### The transverse speed of sound of HfN (rock salt) as a function of share of Hf replaced by Zr

For HfN (rock salt), the task is to locate the share of Hf replaced by Zr that gives a transverse speed of sound of 3.58 km/s, with a tolerance of 0.05 km/s. The runs are done with PET-OMat-S in UPET. We cannot choose the setting freely, because runs are possible only at 0, 25, 50, 75 and 100 %.

Our first run is at 25 %. It gives 3.33 km/s. The result is too low, but from one point we cannot yet see the direction. A second run at 75 % gives 3.86 km/s. The linear estimate from the last two runs is about 49 %. The nearest available setting is 50 %, and there the value is 3.56 km/s. With this value inside the tolerance, the search is complete after three runs.